This search finds the biaxial strain in the (100) plane for which Na4Tl3Cd (P-4m2) reaches a density of 6.51 g/cm³, with a tolerance of 0.01 g/cm³. Runs use PBE in VASP. Permitted settings for the runs are -3, -2, -1 and 0 %. Intermediate values are not available.

The first run, at 0 %, gives 6.23 g/cm³. Stretching a crystal usually lowers its density. As the value is too low, -2 % is the next setting to try. It gives 6.42 g/cm³. A linear estimate from the last two runs puts the target at about -2.9 %. The run at -3 %, the closest setting, gives 6.51 g/cm³. This is close enough to 6.51 g/cm³. The search is complete.